The strain along [110] under uniaxial stress is varied for ZrC (rock salt). The aim is a density of 6.681 g/cm³, with a tolerance of 0.009 g/cm³. Quantum ESPRESSO computes each run with PBEsol. We can run the calculation at -1.5, 0, +1.5 and +3 %, and at no other setting.

A run at 0 % comes first. It returns 6.743 g/cm³.

The value so far is too high. We know that stretching a crystal usually lowers its density. The next setting is therefore +1.5 %. It gives 6.686 g/cm³.

This is within the tolerance. The search ends.